**A target density among crystals of space group P4/nmm**

The question here is which of 9 crystals of space group P4/nmm has a density of 6.366 g/cm³, within 0.200 g/cm³. We calculate the density for one candidate at a time, using PBE in the unnamed plane-wave code. We start from the known mean atomic mass of each candidate, listed here.

```
candidate  mean atomic mass (u)
ZnO                          41
BiAsS                       105
In6As                       109
Zn2P                         54
SiF2                         22
SnO                          67
Rb2H                         57
As                           75
CO2                          15
```

Earlier results for crystals of space group P4/nmm show that those with a higher mean atomic mass mostly also have a higher density. We used this to guide the choice of candidates.

The search begins with Rb2H. Its density is 1.726 g/cm³.

Since the value is too low, the next choice is In6As, with a higher mean atomic mass of 109 u. Its result is 6.476 g/cm³.

With 6.476 g/cm³, In6As is within tolerance, so it is the answer. In total we needed two runs.